For H5C9Cl (P-1), the pressure is sought at which the band gap equals 1.086 eV to within 0.020 eV. The calculations employ r2SCAN+D3(BJ) and were run in the unnamed plane-wave code. It should be noted that results can be obtained only at 0, 2, 4 and 6 GPa.

The initial run was made at 0 GPa and produced 1.248 eV. The first run used the setting at one end of the range, and its value came out too high. That leaves only the settings on one side, so 2 GPa is tried next. It gives 1.096 eV. The search is therefore complete, having required two runs in total.